# A target band gap among crystals of three elements

To find which of 16 crystals of three elements reaches a band gap of 0.87 eV within 0.20 eV, the candidates are calculated one by one with LAK in VASP 6.6.1. Prior to the calculations reported here, each structure was relaxed with PBEsol. Each candidate's mean atomic mass is known in advance, as the following table shows.

| candidate | structure | mean atomic mass (u) |
|---|---|---|
| Hg2SeS | Pmc2_1 | 128 |
| InBi3N4 | Pmmm | 100 |
| FeCoSi4 | R-3m | 38 |
| KLaBi | Imm2 | 129 |
| HfSn3O8 | P2/m | 55 |
| Si3GeO8 | P3 | 24 |
| Sc3AlN4 | R-3m | 27 |
| HfW3O8 | P2/m | 72 |
| Ru4Si3Ge | R3 | 70 |
| KAgF4 | I4/mcm | 37 |
| Si3GeO8 | Immm | 24 |
| Mn3TeO6 | R-3 | 39 |
| YAs3O8 | Cm | 37 |
| MnZn4Se5 | R3m | 71 |
| CuAgO | P4_322 | 62 |
| LiFeAs | P4/nmm | 46 |

Among crystals of three elements, a higher mean atomic mass has mostly gone with a smaller band gap in earlier results, and the choice of candidates follows this.

Starting with KAgF4, the calculation gives 2.28 eV. With the value too high, CuAgO follows, having a higher mean atomic mass of 62 u. It gives 0.75 eV. This crystal is therefore the one that was sought.